# Screening of crystals that contain lanthanum for a target volume per atom

The question is which of 14 crystals that contain lanthanum has a volume per atom of 24.91 Å³, within 0.60 Å³. The volume per atom is calculated for one candidate at a time with PBEsol in VASP 6.6.1. The candidates are listed below with their mean atomic mass, which is known beforehand.

```
candidate                  mean atomic mass (u)
LaNi2As2 (I4/mmm)                          81.2
LaNi2P2 (I4/mmm)                           63.6
LaAgS2 (Cc)                                77.7
LaAlS3 (cubic perovskite)                  52.4
LaBiS2O (P4/nmm)                           85.6
LaTlS2 (Pm)                               101.9
LaRh (Cmcm)                               120.9
LaAl3Au (I4mm)                             83.4
LaZn5 (P6/mmm)                             77.6
LiLa2VO6 (Fm-3m)                           43.2
LaIn (CsCl type)                          126.9
LaYH6 (P4/mmm)                             29.2
LaZn2 (Imma)                               89.9
La2AgAuSb4 (Pccm)                         133.7
```

The selection relies on a trend found earlier for crystals that contain lanthanum: a higher mean atomic mass mostly accompanies a larger volume per atom.

The first candidate is LaZn5, whose volume per atom comes out as 17.45 Å³. Being below the target, the result points to a crystal with a higher mean atomic mass. For LaRh, with 120.9 u, the calculation gives 22.61 Å³. Too low a result calls for a higher mean atomic mass. The candidate La2AgAuSb4, at 133.7 u, gives 25.38 Å³. Since this crystal matches the target of 24.91 Å³, the search concludes with it.